Among 14 sheets that contain sulfur, we look for an effective electron mass of 0.41 mₑ, within 0.02 mₑ. The effective electron mass of each candidate is calculated in turn, with LDA in GPAW 26.7.0. The structures used here had already been relaxed with another method, PBE+D3(BJ).

For each candidate, the band gap is known from previous calculations. We list these values first.

```
candidate            form  band gap (eV)
Sb6Te8S      single layer          0.668
WMo2Se2S4    single layer          1.715
Sn3Se5S          2 layers          0.649
PtSnSeS3         2 layers          0.929
HfSn2S6          2 layers          0.736
Zr2Hf2Se3S5      2 layers          0.370
ZrHf2TiS8        2 layers          0.423
GaInS2           4 layers          0.766
Sb4Se3S3     single layer          0.514
W2MoSe2S4    single layer          1.756
HfS2             3 layers          0.931
HfS3             2 layers          0.861
GeSn2Se4S2   single layer          0.327
Sb2S3            2 layers          0.392
```

Earlier results for sheets that contain sulfur show that those with a larger band gap mostly have a larger effective electron mass. We use this to guide the choice.

Our first calculation is for PtSnSeS3, with a result of 0.75 mₑ. Too high. We therefore choose Sb2S3, with a smaller band gap of 0.392 eV, and obtain 0.14 mₑ. A linear estimate from the last two results points to a band gap near 0.630 eV. The closest remaining candidate is Sn3Se5S (0.649 eV), which gives 0.30 mₑ. A straight line through the last two results puts the target at a band gap of about 0.826 eV. Of the candidates left, HfS3 comes nearest, with 0.861 eV, and it gives 0.41 mₑ. This result agrees with 0.41 mₑ within the tolerance, and the search ends with this crystal after four runs.